At which share of Se replaced by S does the longitudinal speed of sound of GaAgHg2Se4 (I-42m) reach 3.465 km/s, give or take 0.020 km/s? Calculations with PET-OMat-S in UPET can answer that. The choice is limited to the settings that can actually be calculated, namely 0, 25, 50, 75 and 100 %.

The first run, at 25 %, gives 3.238 km/s.
That lies below the target. To see which way to go, a second run is made at 75 %, and it gives 3.456 km/s.
So 75 % is the answer, giving 3.456 km/s against a target of 3.465 km/s. It took two runs in all.